## Finding a crystal with a set maximum instantaneous d-shell moment among crystals that contain nickel

I have 14 crystals that contain nickel to choose from, and I want one with a maximum instantaneous d-shell moment of 3.57 μB within 0.04 μB. I compute the maximum instantaneous d-shell moment for one candidate at a time, with PBEsol+DMFT in w2dynamics. For the structures I used geometries previously relaxed with PBEsol. The calculations assume a paramagnet at 600 K. Earlier calculations already provide the maximum lasting d-shell moment of each candidate. I list these values here.

| candidate | max. lasting moment of a d shell (μB) |
|---|---|
| NiCN2 (P6_3/mmc) | 1.66 |
| NiCu (P-6m2) | 0.33 |
| NdAl2Ni (Cmcm) | 0.03 |
| FeNiP (P-62m) | 0.98 |
| NiAg (P4/mmm) | 0.44 |
| Ni3Ag4Mo (R3m) | 0.41 |
| Ni3Ag4Ir (R3m) | 0.50 |
| Mn3FeNi12 (Im-3m) | 3.37 |
| Al4Co3Ni2Ru3 (P2/m) | 0.41 |
| Co2Ni (I4/mmm) | 0.82 |
| AlCoNiIr (Pmmm) | 0.71 |
| NiSe2 (Pa-3) | 0.18 |
| NiTe (NiAs type) | 0.09 |
| Al3Ni4 (I4/mmm) | 0.08 |

I used a trend from earlier results for crystals that contain nickel. Those with a larger maximum lasting d-shell moment mostly also have a larger maximum instantaneous d-shell moment. The first calculation, for Co2Ni, gives 1.63 μB. The value is below the target. I therefore chose Mn3FeNi12, with its larger maximum lasting d-shell moment of 3.37 μB, and got 3.56 μB. This crystal is the one that matches the target of 3.57 μB, so the search is complete.